# Finding the biaxial strain in the (0001) plane that gives GaInAs2 (R3m) its wanted volume per atom

At which biaxial strain in the (0001) plane does the volume per atom of GaInAs2 (R3m) reach 25.33 Å³, within 0.03 Å³? Calculations with PET-OMAD-S in UPET 0.3.1 answer this. The available runs use -1.5, -1, -0.5 and 0 %, and nothing lies in between.

We start at 0 % and obtain 25.52 Å³. The current result is too high. Since stretching a crystal usually gives it more volume, the next run moves to −1 %, which gives 25.14 Å³. From a straight line through the last two points, the target lies at about −0.50 %. The nearest setting, −0.5 %, gives 25.33 Å³. This lies within the tolerance, so the search stops after three runs.